This search asks which of 11 films with (110) faces that contain fluorine reaches an ionisation energy of 11.53 eV, with a tolerance of 0.10 eV. The calculations use HSE06@PBE in GPAW 26.7.0 and treat the candidates one by one. The geometry of each crystal was taken from a previous relaxation, which used PBEsol as its method.

Earlier calculations have already provided the band gap for every candidate, as shown in the table below.

| candidate | crystal structure | film | band gap (eV) |
|---|---|---|---|
| HfNF(110) | half-Heusler | 12.7 Å | 4.3 |
| Sn2IF3(110) | Cmcm | 4.1 Å | 3.6 |
| SrPbF4(110) | – | 8 Å, Pb at the surface | 5.7 |
| Cs2InAgF6(110) | Fm-3m | 9.6 Å | 4.2 |
| BaSrF4(110) | – | 8 Å, Ba at the surface | 7.2 |
| Na4H3F(110) | P4/mmm | 7.1 Å | 4.3 |
| Li3Al3Cl2F10(110) | – | 9 Å, Cl at the surface | 6.8 |
| SrCaF4(110) | – | 8 Å, Ca at the surface | 7.7 |
| LiF(110) | rock salt | 21.3 Å | 8.1 |
| LiAlF4(110) | P-43m | 11.7 Å | 8.8 |
| CsF(110) | rock salt | 10.5 Å | 6.1 |

We can let earlier results guide the search. Among films with (110) faces that contain fluorine, those with a larger band gap have mostly also shown a higher ionisation energy.

Our first choice is SrPbF4(110). Its ionisation energy turns out to be 7.21 eV. That falls short of the target, so we move to a larger band gap and calculate LiAlF4(110) (8.8 eV). The result is 11.57 eV. So this is the crystal we were looking for, with a result close enough to 11.53 eV. The search took two runs.